Which of 10 films with (11-20) faces has an electron affinity of 4.027 eV, to within 0.040 eV? To answer this, the electron affinity is calculated for individual candidates in turn, using LDA in CP2K. Structural relaxation was carried out in advance with HSE06, not with the method used for the values reported here.

The candidates and their band gap, as obtained in earlier calculations, are listed in the table below.

```
candidate           crystal structure    film  band gap (eV)
Al2Ga3SbP4(11-20)                 R3m   7.9 Å            0.9
SnPb3O6(11-20)                    R-3   5.9 Å            1.4
InBiO3(11-20)                     R3c   8.8 Å            2.3
Y2ZnNiO6(11-20)                   R-3   8.1 Å            0.3
Ga4InP5(11-20)                    R3m   7.8 Å            1.2
Mg2ZnCdO4(11-20)                 P3m1   5.0 Å            1.5
ZrZnN2(11-20)                    P3m1   8.2 Å            2.1
Zn2Cd3Te3S2(11-20)                R3m   6.4 Å            1.6
MgTe(11-20)                 NiAs type  10.5 Å            0.8
Zn3HgS4(11-20)                   P3m1   5.8 Å            2.0
```

Within films with (11-20) faces, earlier results show a smaller electron affinity for most of those with a larger band gap. This serves as a guide in choosing among the candidates.

1. The initial candidate is Ga4InP5(11-20), which gives 4.278 eV.
2. With the result too high, a candidate with a larger band gap is selected, namely SnPb3O6(11-20) at 1.4 eV. It yields 4.101 eV.
3. From a straight line through the previous two results, the target should lie at a band gap of about 1.5 eV. The nearest remaining crystal, Mg2ZnCdO4(11-20) at 1.5 eV, gives 4.211 eV.
4. Contrary to the rule of thumb, the result for Mg2ZnCdO4(11-20) is further from the target than before. This shows that the band gap is not all that matters, and the search goes on. To lower the result, the next crystal has a larger band gap: Zn2Cd3Te3S2(11-20), at 1.6 eV. Its calculation gives 4.047 eV.

This crystal meets the target of 4.027 eV within the tolerance and is the one sought.